In this exercise we ask at which biaxial strain in its plane the mean nearest-neighbour distance of MoS2 (single layer) reaches 2.397 Å, within 0.002 Å. We answer it with PBE calculations in ABINIT 10.8.3. Only the settings -2.4, -1.2, 0, +1.2 and +2.4 % are open to us, so we work with these.

As a starting point we take 0 %, which gives 2.413 Å.

The current value is too high, and stretching a crystal usually moves its atoms apart. Both together point to −2.4 % as the next setting. Running it gives 2.397 Å. We are within the tolerance now, and the search stops.